# Finding the pressure at which Zr (hcp) reaches a given lattice parameter a

At what pressure does the lattice parameter a of Zr (hcp) reach 3.1580 Å, to within 0.0050 Å? We answer this with calculations using PET-OMAD-S in UPET 0.3.1. The setting cannot be varied freely here, because results can be obtained at 0, 2, 4 and 8 GPa and at no other values.

At 4 GPa, the starting point, the result is 3.1335 Å. So far the value is too low. Since pressure usually shortens the lattice parameters, the next setting should lie on the side that corrects this, and we therefore try 0 GPa, which gives 3.1857 Å. Drawing a straight line through the last two results, we expect the target near 2.1 GPa. We therefore run at 2 GPa, the closest setting available, and obtain 3.1588 Å. The result is within the tolerance of the target, so we stop here, having made three runs.